The task is to find the share of Li replaced by Na that brings the density of LiAlO2 (P4_12_12) to 2.595 g/cm³. A deviation of up to 0.004 g/cm³ is accepted. We use PBE in the unnamed code. Only the settings 0, 25, 50, 75 and 100 % are available for runs.

At 100 %, the first run yields 2.634 g/cm³. The search started from an extreme setting. That run gave a value that was too high. All remaining settings therefore lie on one side. The next choice was 75 %, which gave 2.595 g/cm³. This is within the tolerance, and the search ends.